Using PBEsol in CP2K 2026.2, I searched for the pressure that brings the density of AlBAsN (R3m) to 4.286 g/cm³, within 0.008 g/cm³. Runs can be done at 0, 2, 4 and 6 GPa and at no other setting.

My first run was at 0 GPa. It gave 4.181 g/cm³. The current value is too low. Pressure raises the density, so I chose 2 GPa as the next setting. It gave 4.237 g/cm³. The last two runs put the target at about 3.7 GPa on a straight line. At 4 GPa, the nearest available setting, I got 4.291 g/cm³. Since this lies within the tolerance, no further runs were needed. The search took three runs in total.